Which share of Mg replaced by Zn gives NaMgAs (P4/nmm) the right band gap

We want to find the share of Mg replaced by Zn at which NaMgAs (P4/nmm) has a band gap of 0.46 eV, give or take 0.02 eV. To get there, we run LDA in GPAW. We can only run it at 0, 25, 50, 75 and 100 %, so those are the settings to pick from.

We start at 50 % and get 0.56 eV. The value is above the target, but one run doesn't tell us which way to move. At 25 % we get 0.89 eV. That step took us further off, so we switch sides and try 100 %. It gives 0.47 eV. This result meets the target within the tolerance, and with three runs made, we're finished.

The table below lists every run described so far, in the order it was made.

| share replaced (%) | band gap (eV) |
|---|---|
| 50 | 0.56 |
| 25 | 0.89 |
| 100 | 0.47 |